Dependence of the minimum direct gap of B4PN3 (R-3m) on the shear strain between [1-100] and [11-20] and search for a target value

Calculations with LDA, performed in CP2K 2026.2, are used to find the shear strain between [1-100] and [11-20] that brings the minimum direct gap of B4PN3 (R-3m) to 2.598 eV within 0.006 eV. All calculations were performed on structures previously relaxed with r2SCAN+D3(BJ). Only the settings 0, +1.5, +3 and +4.5 % could be sampled in the runs.

Starting at +4.5 %, the calculation yields 2.555 eV. With the first run placed at the extreme setting and its value too low, all remaining candidates lay on one side. Of these, +3 % was calculated next and yielded 2.598 eV. Since the deviation from 2.598 eV is within the tolerance, this setting was accepted and the search was terminated after two runs.